Finding the biaxial strain in the (0001) plane that gives TlBiS2 (R-3m) the wanted mean nearest-neighbour distance

Goal: find the biaxial strain in the (0001) plane at which the mean nearest-neighbour distance of TlBiS2 (R-3m) is 2.9489 Å, give or take 0.0010 Å. The calculations are done with PBE in VASP. Runs can only be done at the following settings: -0.75, 0, +0.75 and +1.5 %.

Our first run is at 0 %, with a result of 2.9558 Å.

The value so far is too high. Since stretching a crystal usually moves its atoms apart, the next setting to try is -0.75 %, and it gives 2.9491 Å.

This is close enough to the target of 2.9489 Å, which ends the search after two runs.